We determine the strain along [001] under uniaxial stress at which the uniaxial stress of Al3Ga5N8 (Cm) reaches -3.75 GPa to within 0.50 GPa, using PET-OMat-S calculations performed with UPET. In the present work, only the settings -2, -1, +1 and +2 % were accessible to calculation.

The first run, at +2 %, gives 5.25 GPa. The current value is too high. As more stretching needs more tensile stress, the appropriate next setting is +1 %, for which the calculation returned 2.65 GPa. The straight line through the preceding two runs meets the target at roughly -1.5 %. At the nearest available setting, -1 %, the result is -2.57 GPa. The direction was right but the step too small. A run at -2 %, further along, gives -5.11 GPa. Although -2 % and -1 % are neighbouring settings whose results enclose the target of -3.75 GPa, both remain outside the tolerance. The search therefore ends without a match. The closest result, -2.57 GPa, belongs to -1 %, and interpolation suggests that the target would be reached at about -1.5 %.